The task is set for AlP (zinc blende). At which share of Al replaced by Ga does its volume per atom come to 20.20 Å³, within 0.02 Å³? Calculations with PET-MAD-S 1.6 in UPET 0.3.1 are used to answer this. The runs are limited to 0, 25, 50, 75 and 100 %.

A first run at 50 % gives 20.39 Å³. This is too high. From one run, the direction is not known. So a second run is made at 100 %. It gives 20.21 Å³. The target of 20.20 Å³ is therefore reached within the tolerance. The search stops here.